The aim was to find which of 9 crystals of two elements has a minimum direct gap of 4.361 eV to within 0.500 eV. Candidates were calculated one after another with the unnamed plane-wave code at the DD-r2SCANH level. All calculations were performed on geometries previously relaxed with HSE06+D3.

The candidates are listed below together with their known mean atomic mass.

\begin{tabular}{lrr}
\hline
candidate & structure & mean atomic mass (u) \\
\hline
CO2 & rutile & 15 \\
PtS2 & CdI2 type & 86 \\
SiF4 & C2/c & 21 \\
CS2 & P4\_2/mnm & 25 \\
Se2C & P4\_2/mnm & 57 \\
CO2 & P4\_2/mnm & 15 \\
Te2C & P4\_2/mnm & 89 \\
C11F7 & C2/m & 15 \\
CF4 & C2/c & 18 \\
\hline
\end{tabular}

Among crystals of two elements, a higher mean atomic mass has been found in earlier results to go mostly with a smaller minimum direct gap, and the selection was guided accordingly.

The search was started with CF4, giving 17.318 eV. A crystal with a higher mean atomic mass was required, since the result was too high. For PtS2, with 86 u, the calculation yielded 1.460 eV. This result is too low, so a crystal with a lower mean atomic mass was chosen next: Se2C, whose mean atomic mass is 57 u. It gave 4.489 eV. With this value, the crystal sought was found, and no further candidates were examined.